This search uses PBEsol in FLEUR to find the biaxial strain in the (001) plane at which ZrV2 (cubic Laves) reaches a density of states near the Fermi level of 1.94 states/eV per atom within 0.01 states/eV per atom. Keep in mind that a different method, r2SCAN, was used to relax the crystal structures before these calculations were done. The calculations can only be run at the following settings: -3.6, -2.4, -1.2 and 0 %.

At 0 %, the starting point, the calculation yields 2.03 states/eV per atom. We started at the edge of the range of settings. That result was too high, which left only the settings on one side as candidates. Of these, −1.2 % came next, with a result of 2.02 states/eV per atom. That was a step the right way, yet too small. The next run is further on, at −2.4 %, and it yields 1.94 states/eV per atom. This result meets the target within the tolerance, so we stopped the search at this point.